### Using the pressure to reach a target minimum direct gap for Ga2O3 (corundum)

Suppose we need the minimum direct gap of Ga2O3 (corundum) to be 2.53 eV, to within 0.02 eV. At which pressure does that happen? Calculations with PBE in the unnamed code can tell us. In this tutorial, the only settings we can run are -2, -1, 0, 0.9, 2.1, 4.5, 9, 15, 22.5 and 30 GPa.

Our first try is at 15 GPa, and it gives 3.36 eV. That is too high. With only one run, we do not yet know which way to go, so a second run is made at 0 GPa. It gives 2.63 eV.

Next, we draw a straight line through the last two points. It meets the target near -2.05 GPa, so we run at -2 GPa, the closest setting, and get 2.52 eV. We are now within the tolerance, which ends the search after three runs.